The task: among 10 crystals of two elements, find one with a minimum optical phonon frequency of 242.7 cm⁻¹, within 9.0 cm⁻¹. Each candidate is calculated in turn with PET-OMAD-S in UPET 0.3.1.

The bulk modulus of every candidate is known from earlier calculations. Here they are.

| candidate | structure | bulk modulus (GPa) |
|---|---|---|
| TaN | WC type | 315 |
| Ir2P | antifluorite | 290 |
| RuP2 | Pnnm | 182 |
| InBr | Cmcm | 21 |
| Na2O | Pn-3m | 34 |
| WB2 | P6/mmm | 307 |
| AlNi | Pmmn | 153 |
| CuRu | WC type | 226 |
| LaTl3 | Cu3Au type | 48 |
| BaO | P6_3/mmc | 59 |

For crystals of two elements, earlier results help. When the bulk modulus is higher, the minimum optical phonon frequency is mostly higher as well. The choice follows this trend.

The search begins with AlNi. It gives 61.2 cm⁻¹. That is too low. So a crystal with a higher bulk modulus comes next: WB2, whose bulk modulus is 307 GPa. It gives 246.0 cm⁻¹. This is within the tolerance. It is the crystal we were looking for.